Among 13 crystals of three elements, one is sought with a mean nearest-neighbour distance of 2.07 Å, within 0.04 Å. Since each mean nearest-neighbour distance must be calculated with PBE in VASP, the candidates are taken one by one. The mean atomic mass is already known for each candidate and is listed below.

| candidate | structure | mean atomic mass (u) |
|---|---|---|
| FeAl2O4 | spinel | 25 |
| IrCo3C | Pm-3m | 76 |
| HfTiO4 | P2_1/c | 48 |
| Pb5Se4S | Immm | 138 |
| AlCu2Pt | Cmmm | 87 |
| TaPtGe | P4/nmm | 150 |
| SrVO3 | cubic perovskite | 37 |
| Al2HgS4 | P-42m | 55 |
| CsFeTe2 | C2/c | 111 |
| Ti2MoN3 | I4/mmm | 39 |
| CoSnO2 | Pmmm | 52 |
| ZrNbN2 | P-3m1 | 53 |
| PbZrO3 | cubic perovskite | 69 |

Since earlier results for crystals of three elements show that a higher mean atomic mass mostly comes with a larger mean nearest-neighbour distance, the candidates are chosen with this in mind.

The calculation for Pb5Se4S, the first candidate, yields 3.07 Å.

This is too high, so a crystal with a lower mean atomic mass is chosen next: FeAl2O4, with a mean atomic mass of 25 u. It gives 1.94 Å.

The value is below the target, which points to a higher mean atomic mass. Accordingly, Ti2MoN3 (mean atomic mass 39 u) is calculated and gives 2.12 Å.

The last two results indicate, by a linear estimate, a mean atomic mass of roughly 35 u. Among those left, SrVO3 with 37 u is nearest, and its result is 2.09 Å.

Since this is within the tolerance, this crystal is the one that was looked for.